A wanted density for SrNi2As2 (I4/mmm), reached by changing the share of Ni replaced by Cu

This search looks for the share of Ni replaced by Cu that gives SrNi2As2 (I4/mmm) a density of 6.431 g/cm³, within 0.010 g/cm³. All runs use SevenNet-l3i5 in SevenNet. The available settings are 0, 25, 50, 75 and 100 %. No others can be run.

Run 1, at 100 %: 6.263 g/cm³. Run one was at an extreme setting. The value was below the target. Only one direction is left to search. 50 % was tried next. Result: 6.355 g/cm³.

Drawing a straight line through the two latest runs points to about 9 %. So the next run is at 0 %, which gives 6.536 g/cm³. The last two points on a straight line give about 29 % for the target. The run goes to 25 %, the nearest option, and gives 6.438 g/cm³. The target was 6.431 g/cm³. This result is within the tolerance. No further runs are needed.